**A search among crystals of space group R3m that contain phosphorus for a crystal with a given elastic constant C44**

Among 13 crystals of space group R3m that contain phosphorus, we seek one whose elastic constant C44 equals 49.6 GPa within 1.0 GPa. The elastic constant C44 is computed with PET-MAD-S 1.6 in UPET 0.3.1, for a single candidate per run. For each candidate, the formation energy is known from previous calculations, as listed here.

| candidate | formation energy (eV/atom) |
|---|---|
| Al2In3As2P3 | -0.46 |
| Al5As3P2 | -0.66 |
| BaHfBiP | -1.00 |
| MgPbAsP | -0.17 |
| Zn2Pb2As3P | -0.08 |
| Al4As3P | -0.64 |
| In5Sb2As2P | -0.29 |
| In5SbAsP3 | -0.32 |
| Ga5SbAsP3 | -0.40 |
| Al4AsP2N | -0.64 |
| In5BiSb3P | -0.19 |
| BaPH | -0.91 |
| Al5SbAsP3 | -0.57 |

Among crystals of space group R3m that contain phosphorus, a higher formation energy mostly goes with a lower elastic constant C44, as earlier results show. We use this to choose which candidate to calculate.

The first calculation, for Al5As3P2, gives 37.4 GPa.

We are below the target and go to a lower formation energy: the calculation for BaHfBiP, with a formation energy of -1.00 eV/atom, yields 50.1 GPa.

This value matches the target of 49.6 GPa, so the crystal is the one sought, and we stop here.